### Finding the pressure at which Sr2HfTiO6 (P4/mmm) reaches a given density

The target is a density of 6.54 g/cm³ for Sr2HfTiO6 (P4/mmm), with a tolerance of 0.02 g/cm³. The setting to be varied is the pressure. All runs use PBEsol in VASP 6.6.1. The choice of setting is limited. A run can be made at 0, 2.5, 5 and 10 GPa only.

The first setting is 0 GPa. It gives 6.44 g/cm³.

The current value is too low. We recall that pressure raises the density. This points to 2.5 GPa as the next setting, and the calculation gives 6.53 g/cm³.

This is within the tolerance. No further run is needed.